**Density of LaFeO3 (cubic perovskite) as a function of pressure**

To find the pressure that gives LaFeO3 (cubic perovskite) a density of 7.479 g/cm³ (within 0.020 g/cm³), we ran a series of PBEsol calculations in VASP 6.6.1. For this question, the choice is limited to 0, 1.5, 3 and 6 GPa, since those are the only settings at which runs are possible.

Starting at 1.5 GPa, we obtain 7.363 g/cm³. At this point the result is too low. It is known that pressure raises the density. Following that, the next run uses 6 GPa, and the value there is 7.521 g/cm³. The runs at 1.5 GPa and 6 GPa fall on either side of the target. The next run, at 3 GPa between them, yields 7.417 g/cm³. The search ends without a match. Settings 3 GPa and 6 GPa are adjacent and bracket the target of 7.479 g/cm³, yet both miss the tolerance. Of the two, 6 GPa comes closest with 7.521 g/cm³. Interpolating linearly between them puts the target at roughly 4.8 GPa.